This section looks for the biaxial strain in the (001) plane that brings the strain normal to the plane of AlGa2SbAs2 (Cm) to 0.69 % within 0.10 %. Each run is an r2SCAN calculation in VASP 6.6.1. The available settings are -2, -1, +1 and +2 %. Nothing in between can be computed.

The first run, at -2 %, gives 1.47 %.

It helps to remember that a crystal that is stretched in a plane usually gets thinner across it. Our value is too high, so +1 % is the next setting on the right side, and it gives -0.72 %.

The linear estimate from the last two runs is about -0.9 %. At -1 %, the nearest available setting, we get 0.73 %.

This is within the tolerance of the target, so the search stops here.